The minimum direct gap of crystals that contain selenium and the search for a target value

This section asks which of 10 crystals that contain selenium reaches a minimum direct gap of 0.61 eV, to within 0.04 eV. Candidates are calculated one by one with PBEsol+D3 in SIESTA. Each crystal structure had first been relaxed using PBE. The mean atomic mass of each candidate is already known and listed below.

```
candidate	mean atomic mass (u)
Mg6SeS5 (P3m1)	32.1
ZnCdTeSe (Pm)	96.1
Zn6SeS5 (P3m1)	52.6
MgCd2SeS2 (P3m1)	65.4
Zn4Te3Se (R3m)	90.4
MgZn4SeS4 (R3m)	49.3
Cd6SeS5 (P3m1)	76.1
MgZn3Se2S2 (P3m1)	55.3
Be3Cd3Se5S (P3m1)	65.9
MgCd4Se5 (R3m)	86.9
```

Within crystals that contain selenium, earlier results show a trend. Those whose mean atomic mass is higher mostly have a minimum direct gap that is smaller. This trend guides which candidate is taken next. The search starts with Mg6SeS5, which gives 2.65 eV. The result is above the target. The next candidate, ZnCdTeSe, has a higher mean atomic mass of 96.1 u and gives 0.60 eV. This value is within the tolerance. The search thus ends after two runs with this crystal.